For GaP (zinc blende), the pressure giving a volume per atom of 19.04 Å³, with a tolerance of 0.30 Å³, was searched for. The calculations were carried out at the r2SCAN level using the unnamed code. The accessible settings are restricted to -2, -1, 0, 3, 7, 15, 30, 50, 75 and 100 GPa, and no runs are possible at any other value.

The first run, at 0 GPa, gave 20.25 Å³. So far the result is too high. It is known that pressure lowers the volume per atom. Accordingly, 3 GPa is chosen as the next setting, and 19.62 Å³ is obtained. The last two results, joined by a straight line, place the target at about 5.8 GPa. At 7 GPa, the nearest setting available, 18.91 Å³ was obtained. The target of 19.04 Å³ is thus met within the tolerance, and the search is ended after three runs.